**Search for the pressure at which ZrAg2WS4 (P3m1) reaches a given lattice parameter a**

At which pressure does the lattice parameter a of ZrAg2WS4 (P3m1) reach 3.275 Å, within 0.001 Å? Calculations with PBE+D3(BJ) in GPAW answer this. Only the settings 0, 0.5, 1 and 1.5 GPa are available for runs.

The search starts at 0 GPa with a result of 3.293 Å. The current value is too high. Since pressure usually shortens the lattice parameters, the next run uses 0.5 GPa, which gives 3.287 Å.

The last two runs give a linear estimate of about 1.50 GPa, so the next run is at 1.5 GPa, the nearest available setting. It gives 3.275 Å. With this result inside the tolerance, the search for 3.275 Å is complete.